This search looks for the pressure that gives CdSe (zinc blende) a minimum direct gap of 1.52 eV, allowing 0.02 eV. All runs are done in VASP with G0W0@PBE. The structures used here come from a prior relaxation with PBEsol. The settings at which a run can be performed are 0, 2, 4, 6 and 8 GPa, and no intermediate values are available.

The search starts at 0 GPa, which gives 1.27 eV. The first run used the outermost setting and gave a value that is too low. Only settings on one side remain, so the next run uses 2 GPa. It gives 1.36 eV. A straight line through the last two runs reaches the target at about 5.6 GPa. The nearest available setting is 6 GPa, which gives 1.51 eV. The result matches 1.52 eV within the tolerance. The search ends here.